# Search over shear strain between [100] and [001] for a target Fermi velocity in Cr2In (I4/mmm)

Our aim was to locate the shear strain between [100] and [001] at which Cr2In (I4/mmm) has a Fermi velocity of 2.804 ×10⁵ m/s, allowing a deviation of 0.009 ×10⁵ m/s, and we did this through a series of PBEsol calculations in GPAW. The calculations could only be carried out at 0, +1.8, +3.6 and +5.4 %, so the answer has to be read from these settings.

A first run at +3.6 % yielded 2.775 ×10⁵ m/s. As the value fell short of the target and one point could not show the way, we added a run at 0 %, which returned 2.843 ×10⁵ m/s. Following a straight line through the previous two results, we expected to meet the target at about +2.1 %. The closest available setting, +1.8 %, gave 2.819 ×10⁵ m/s. The search ended without a setting that meets the tolerance. The target of 2.804 ×10⁵ m/s lies between the results for the neighbouring settings +1.8 % and +3.6 %, but neither comes close enough, and the nearer of the two is +1.8 % with 2.819 ×10⁵ m/s. A straight line between the two results reaches the target at about +2.4 %.